**Searching films that contain germanium for a target electron affinity**

Among 8 films that contain germanium, we seek one whose electron affinity equals 3.507 eV within 0.100 eV. The electron affinity is computed with MS2 in GPAW, for a single candidate per run. Before these calculations, all structures were relaxed with PBE. For each candidate, the band gap is known from previous calculations, as listed here.

```
candidate     crystal structure                               film  band gap (eV)
Ge4Br(0001)                   –  13 Å, H-capped, Br at the surface            0.4
Cs2GeF6(110)              Fm-3m                              6.5 Å            6.5
Ge4H(0001)                    –   13 Å, H-capped, H at the surface            0.5
NaAlGe(100)              P4/nmm                              4.2 Å            0.4
Ge4Cl(0001)                   –  13 Å, H-capped, Cl at the surface            0.4
TiGe2O6(001)                 C2                             17.6 Å            4.3
Ge4F(0001)                    –   13 Å, H-capped, F at the surface            0.3
GeO2(001)              P4_2/mnm                              8.7 Å            0.7
```

Previous results for films that contain germanium suggest a rule we can use here: a larger band gap mostly comes with a smaller electron affinity. We pick candidates accordingly.

We begin with Ge4Cl(0001). Result: 5.752 eV. The value exceeds the target. A candidate with a larger band gap is TiGe2O6(001) (4.3 eV), and its result is 4.044 eV. That is too high, so a crystal with a larger band gap is next: Cs2GeF6(110), with a band gap of 6.5 eV. It gives 1.642 eV. After three runs, the search comes to an end without finding the crystal. With a target of 3.507 eV, the results and the guiding rule narrow the band gap to the range from 4.3 eV to 6.5 eV. None of the candidates not yet computed lies inside it. The result closest to the target was that of TiGe2O6(001), at 4.044 eV.